Screening crystals that contain tellurium for a crystal with a given formation energy

Which of 8 crystals that contain tellurium has a formation energy of -1.218 eV/atom, within 0.020 eV/atom? We answer this by calculating candidates one by one with PBE in the unnamed code. For each candidate, the mean atomic mass is known in advance, as listed here.

| candidate | structure | mean atomic mass (u) |
|---|---|---|
| Zn3HgTe2SeS | Cm | 95.37 |
| GeSn4Te2S3 | R3m | 89.88 |
| Li3TlTe3 | Pm-3m | 86.86 |
| Mg6TeSe4S | P3m1 | 51.78 |
| Cd5TeSe3S | Imm2 | 95.86 |
| Ge3PbTeSe3 | Cm | 98.70 |
| MgCdTe2 | R3m | 97.98 |
| CsVAs2Te7 | C2 | 111.54 |

In earlier results for crystals that contain tellurium, the mean atomic mass and the formation energy mostly rise together, those with a higher mean atomic mass having a higher formation energy. We follow this trend in choosing.

A first calculation for Zn3HgTe2SeS yields a formation energy of -0.456 eV/atom. Being above the target, this points to a lower mean atomic mass, so we try Mg6TeSe4S at 51.78 u. It yields -1.207 eV/atom. It matches the target of -1.218 eV/atom, and the search stops with this crystal.